**Matching a target effective hole mass among crystals that contain zirconium**

Here we search 11 crystals that contain zirconium for an effective hole mass of 1.677 mₑ, to within 0.070 mₑ. Each candidate is calculated in turn with PBEsol, using VASP.

Here is the band gap for each candidate, taken from earlier calculations.

```
candidate	structure	band gap (eV)
ZrTiO4	I4_1md	2.34
Sr3Zr2O7	I4/mmm	3.17
Sr2ZrPbO6	P4/m	1.47
ZrS2	P2_1/c	0.48
Ba2Zr7O16	R-3	3.77
BaZrS3	P3m1	1.22
Y2ZrHfO7	Cm	4.36
ZrTiSn2O6	I4mm	1.42
Ba3ZrHf2O9	P-3m1	3.35
Zr2HfPb3S9	P3m1	0.57
LiZr2BiSe6	Pmm2	0.32
```

The choice is guided by a trend seen earlier for crystals that contain zirconium: those with a larger band gap tend to have a larger effective hole mass.

We start with Ba3ZrHf2O9. Its effective hole mass comes out at 1.154 mₑ.

The result is below the target. Moving to a larger band gap, we try Y2ZrHfO7 (4.36 eV), which gives 1.708 mₑ.

This crystal meets the target, so the search is done.